Candidates from crystals that contain magnesium with a target effective electron mass

Among 14 crystals that contain magnesium, an effective electron mass of 0.499 mₑ (tolerance 0.020 mₑ) is sought. Each candidate is calculated in turn with PBEsol using the unnamed plane-wave code. Earlier calculations give the band gap of each candidate:

| candidate | structure | band gap (eV) |
|---|---|---|
| K2MgZnF6 | Fm-3m | 5.57 |
| MgZnCd2TeS3 | Pm | 1.12 |
| Mg2GeSnAsP3 | P1 | 1.25 |
| MgCdTeS | Pmm2 | 1.08 |
| Mg6Se5S | P-62m | 2.48 |
| BaMgSO | Cmcm | 2.41 |
| SrMgO2 | Cmcm | 3.56 |
| MgHfSe3 | R-3 | 1.14 |
| Mg2BeCd2Te5 | R3m | 1.42 |
| MgHgS2 | P3m1 | 0.74 |
| MgCd4Te5 | R3m | 0.86 |
| MgCdHg3S5 | Imm2 | 0.34 |
| MgZnCd6Hg2Se10 | P1 | 0.33 |
| BaMg3Nb2Al2O12 | I4mm | 0.98 |

For crystals that contain magnesium, previous results link a larger band gap to a larger effective electron mass in most cases, which informs the next choice.

First calculated: SrMgO2, at 0.351 mₑ. The value is below the target, so K2MgZnF6 comes next. Its band gap, 5.57 eV, is larger, and its result is 0.513 mₑ. This is the crystal that was looked for, after two runs.